A search was undertaken among 11 crystals that contain scandium for a c-axis Drude plasma energy of 5.54 eV, within 0.10 eV. Candidates are treated individually, with r2SCAN in the unnamed code. The candidates and their volumes per atom, as known from earlier calculations, are summarised below.

| candidate | volume per atom (Å³) |
|---|---|
| Sc2AsO (R-3m) | 15.4 |
| ScTa5 (P-62m) | 19.2 |
| ScHfSn (P4/nmm) | 23.3 |
| ScHfSb (P4/nmm) | 22.8 |
| ScTiN2 (R-3m) | 10.3 |
| Sc2AsS (R-3m) | 19.1 |
| Sc2GeTe (R-3m) | 23.4 |
| Y2Sc2O (P4/mmm) | 21.9 |
| Sc2SeS (R-3m) | 19.0 |
| Sc2C (CdI2 type) | 18.0 |
| ScVN2 (R-3m) | 9.8 |

Among crystals that contain scandium, earlier results indicate that a larger volume per atom mostly goes with a lower c-axis Drude plasma energy. The selection of candidates is guided accordingly.

The first candidate is Sc2AsO, whose c-axis Drude plasma energy comes out as 4.37 eV. The last result is too low, so a crystal with a smaller volume per atom was taken next: ScTiN2, with a volume per atom of 10.3 Å³. It gave 5.60 eV. The result matches the target of 5.54 eV, so this is the crystal that was looked for.